The task is to find the strain along [110] under uniaxial stress at which ZrTi2Pb3O9 (P4mm) has a mean nearest-neighbour distance of 2.0480 Å, to within 0.0007 Å. The answer is sought through PBE calculations in Quantum ESPRESSO. Runs can be performed only at 0, +1, +2 and +3 %.

The first calculation, at 0 %, yields 2.0343 Å. The last value was too low, and stretching a crystal usually moves its atoms apart. Accordingly, +1 % is tried next and yields 2.0379 Å.

Drawing a straight line through the two latest results gives roughly +3.8 %. The run is made at +3 %, the nearest available, and returns 2.0483 Å. The result meets the target within the tolerance, and the search stops here, after three runs.

The following table gives every run, in the sequence in which it was performed.

| strain (%) | mean nearest-neighbour distance (Å) |
|---|---|
| 0 | 2.0343 |
| 1 | 2.0379 |
| 3 | 2.0483 |